Question: at which strain along [100] under uniaxial stress does the uniaxial stress of PbTiO3 (P4mm) reach 1.904 GPa, within 0.300 GPa? I answer it with PBE calculations in CP2K. My calculations are restricted to -3, -1.5, +1.5 and +3 %, so the answer has to come from those runs.

First run at −3 %: −3.457 GPa.

The last result is too low, and more stretching needs more tensile stress. I therefore chose +1.5 % as the next setting. Result: 1.798 GPa. This is close enough to 1.904 GPa, and the search ends.